**A search of films with (110) faces for a given work function**

Exercise: which of 9 films with (110) faces has a work function of 4.899 eV, within 0.040 eV? The work function is calculated one candidate at a time with PBEsol in VASP 6.6.1.

The mean nearest-neighbour distance of each candidate is known from earlier calculations and is listed below.

| candidate | crystal structure | film | mean nearest-neighbour distance (Å) |
|---|---|---|---|
| VNi2SiGe2(110) | – | 8 Å, V at the surface | 2.3357 |
| Fe2Ni3Ru(110) | – | 10 Å, Ru at the surface | 2.4433 |
| Ga2RhRu(110) | Heusler | 6.3 Å | 2.5520 |
| PdSn4(110) | – | 8 Å, Sn at the surface | 2.6948 |
| LuAlNiRe(110) | F-43m | 6.7 Å | 2.6045 |
| TaCo2Mo(110) | Pmmm | 8.6 Å | 2.5051 |
| LiGaPd2(110) | Heusler | 8.4 Å | 2.5327 |
| SrCd(110) | – | 11 Å, Sr at the surface | 3.3352 |
| PdPtS2(110) | Pmm2 | 6.0 Å | 2.2501 |

The choice is guided by a trend seen in earlier results for films with (110) faces: a larger mean nearest-neighbour distance mostly comes with a smaller work function.

1. For Fe2Ni3Ru(110), the first candidate, the calculation gives 4.947 eV.
2. The value exceeds the target, so the choice moves to a larger mean nearest-neighbour distance. TaCo2Mo(110) (2.5051 Å) gives 4.874 eV.

The condition is satisfied, and the search is complete after two runs.